The aim here is to find the biaxial strain in the (100) plane at which GaNi5P (P4/mmm) has a volume per atom of 11.496 Å³, give or take 0.020 Å³, using calculations with PET-OMat-S in UPET 0.3.1. The choice is limited, as the calculations can be carried out only at -1.6, -0.8, 0, +0.8 and +1.6 %.

A first calculation at 0 % comes out at 11.571 Å³. Because stretching a crystal usually gives it more volume, a value that is too high points towards -0.8 %. Running that setting yields 11.484 Å³. This falls within the tolerance of the target, and the search ends after two runs.